Sought here is the biaxial strain in the (001) plane that gives InHO2 (Pmn2_1) an electronic permittivity of 4.255 within 0.005. The values come from PBE in VASP. Runs are possible only at -3.6, -2.4, -1.2 and 0 %.

A first calculation at 0 % returns 4.292. Too high: that was the outcome of the first run, made at the end of the available range. With the search now confined to one side, −1.2 % is tried next and gives 4.254. The target of 4.255 is met within the tolerance, and the search is complete after two runs.